For HfSn3O8 (Pmmm), the share of Sn replaced by Si is varied until the volume per atom comes to 12.477 Å³ within 0.200 Å³. Method: MACE-MPA-0, program: MACE. Runs are possible only at the following settings: 0, 33.3, 66.7 and 100 %.

Starting at 100 %, a value of 9.219 Å³ is found.
Since the first run, at the outermost setting, came out too low, the search is confined to the settings on one side of it. The next run, at 33.3 %, gave 11.553 Å³.
The linear estimate is about 7 %. Nearest setting: 0 %. Result: 12.613 Å³.
This falls within the tolerance, so no further settings were tried.